Which of 11 films that contain selenium has an electron affinity of 3.704 eV, within 0.030 eV? The electron affinity is calculated for one candidate at a time. The calculations use PBEsol+D3(BJ) in GPAW 26.7.0. The structures came from an earlier relaxation. That relaxation used PBE. Earlier calculations give the band gap of each candidate. The table lists them.

| candidate | crystal structure | film | band gap (eV) |
|---|---|---|---|
| MgZnSeS(11-20) | P3m1 | 10.1 Å | 2.36 |
| BiSbSe3(100) | Pnma | 17.4 Å | 0.89 |
| GaAgSe2(110) | I-42d | 4.3 Å | 2.14 |
| Cd2SeS(11-20) | P3m1 | 8.6 Å | 1.61 |
| LiInSe2(010) | Pna2_1 | 17.1 Å | 1.65 |
| Cd2HgTe2Se(010) | Imm2 | 9.2 Å | 0.93 |
| ZnCdSeS(11-20) | P3m1 | 6.2 Å | 1.98 |
| InCuSe2(110) | I-42d | 4.2 Å | 1.16 |
| ZnSe(110) | zinc blende | 6.1 Å | 1.93 |
| BiSeCl(010) | Pnma | 8.3 Å | 1.97 |
| Te5Se(100) | P2 | 11.6 Å | 0.31 |

Among films that contain selenium, a larger band gap mostly goes with a smaller electron affinity. Earlier results show this. We use it to pick the next candidate.

1. The first candidate is BiSbSe3(100). Its electron affinity comes out at 4.301 eV.
2. Too high. The next candidate needs a larger band gap. That is GaAgSe2(110), at 2.14 eV. Its result is 3.899 eV.
3. That is too high. So the next crystal should have a larger band gap. The choice is MgZnSeS(11-20), with a band gap of 2.36 eV. It gives 3.719 eV.

This is the crystal we were looking for.